We look for a band gap of 1.80 eV, within 0.07 eV, among 13 crystals of space group Pmm2 that contain sulfur, calculating one candidate at a time with HSE06@PBE in GPAW. The structures used here come from an earlier relaxation with PBE, a different method.

Here are the candidates with their known mean atomic mass:

```
candidate     mean atomic mass (u)
Cd4TeS3                         84
Zn2Cd2Te2SeS                    90
CsInSO                          74
MgZnSeS                         50
MgZn3S4                         44
ZnCd2TeSeS                      88
ZnCdSeS                         72
Mg3HgSe2S2                      62
CsYSO                           67
ZnCd3Se2S2                      78
Mg2Zn2TeS3                      50
Zn2Hg2SeS3                      88
Zn2Cd2SeS3                      66
```

Earlier results for crystals of space group Pmm2 that contain sulfur show that those with a higher mean atomic mass mostly have a smaller band gap. We use this to guide the choice. Candidate one is Zn2Cd2SeS3, and its band gap is 1.96 eV. Since the value is too high, the next candidate has a higher mean atomic mass: CsYSO with 67 u, giving 2.40 eV. This is a step in the wrong direction: CsYSO breaks the rule of thumb. More than mean atomic mass matters here, and we keep looking. Since the value is too high, the next candidate has a higher mean atomic mass: ZnCd3Se2S2 with 78 u, giving 1.62 eV. Fitting a straight line to the last two points suggests a mean atomic mass of about 75 u. The candidate closest to that is CsInSO (74 u): 1.21 eV. Against the rule of thumb, CsInSO took us away from the target. The mean atomic mass alone does not decide the result, so the search goes on. Since the value is too low, the next candidate has a lower mean atomic mass: ZnCdSeS with 72 u, giving 1.77 eV. So this is the crystal we wanted, found after five runs.